# The pressure at which CsLuTi2O6 (Amm2) attains a chosen volume per atom

We ask at which pressure the volume per atom of CsLuTi2O6 (Amm2) reaches 12.267 Å³, within 0.060 Å³, and answer this with SevenNet-l3i5 calculations in SevenNet. Runs are available at 0, 1.5, 3, 4.5 and 6 GPa and at no other settings.

Beginning at 0 GPa, we find 13.406 Å³. The value so far is too high. Since pressure lowers the volume per atom, the next run moved to 3 GPa, which gave 12.678 Å³. A straight line through the last two runs reaches the target at about 4.7 GPa. The nearest available setting is 4.5 GPa, which gives 12.473 Å³. From a straight line through the last pair of results, the target should be reached near 6.0 GPa. The nearest setting available to us is 6 GPa, and it yields 12.301 Å³. With 12.301 Å³ at 6 GPa, the target of 12.267 Å³ is met. The search took four runs.